At what biaxial strain in the (0001) plane does CdHgSeS (P3m1) reach a mean nearest-neighbour distance of 2.6225 Å, within 0.0010 Å? I addressed this with a series of TPSS calculations in VASP. Calculations can be carried out only at the following settings: -2.4, -1.6, -0.8 and 0 %.

I began at −1.6 % and obtained 2.6060 Å. Given that stretching a crystal usually moves its atoms apart, and that the value so far was too low, the appropriate next setting was −0.8 %. At this setting I found 2.6141 Å. A linear estimate from the last two runs places the target near +0.03 %. I therefore ran at 0 %, the closest setting available, and obtained 2.6228 Å. This lies within the tolerance around the target of 2.6225 Å, so I ended the search after three runs.

Below, each of the runs described above appears in the order in which I performed it.

```
strain (%)  mean nearest-neighbour distance (Å)
−1.6                                     2.6060
−0.8                                     2.6141
0                                        2.6228
```